## Finding the share of P replaced by As that gives Ca2PI (R-3m) a chosen mean nearest-neighbour distance

Which share of P replaced by As gives Ca2PI (R-3m) a mean nearest-neighbour distance of 2.9723 Å? A result within 0.0020 Å counts as a hit. Runs are made with LDA in CP2K. Only a fixed set of settings is available. These are 0, 33.3, 66.7 and 100 %.

The first setting tried is 66.7 %. It yields 2.9407 Å. The value is too low. To find the direction, we try 100 %. This gives 2.9724 Å. The result agrees with 2.9723 Å within the tolerance. The search ends after two runs. The runs can be interpolated. Exactly 2.9723 Å then corresponds to about 99.9 %.